# Biaxial strain in the (0001) plane that gives ZnS (P6_3mc) the wanted strain normal to the plane

At which biaxial strain in the (0001) plane does the strain normal to the plane of ZnS (P6_3mc) come to 0.7 %? The answer is found by calculations with r2SCAN in VASP. A deviation of up to 0.1 % is accepted. Calculations are restricted to the settings -1.6, -0.8, +0.8 and +1.6 %.

The search starts at +0.8 %. The result is −0.4 %. The value so far is too low. Since a crystal that is stretched in a plane usually gets thinner across it, the next setting is taken from the side this points to. That setting is −1.6 %. It gives 1.0 %. Fitting a straight line to the last two runs gives an estimate of −1.09 %. The run is made at −0.8 %, the nearest available setting. The result is 0.5 %. Between −1.6 % and −0.8 % there is no further setting to try. The target of 0.7 % falls between their two results, but both miss the tolerance. The best available setting is −0.8 %, which gives 0.5 %. A linear estimate puts the target at roughly −1.12 %.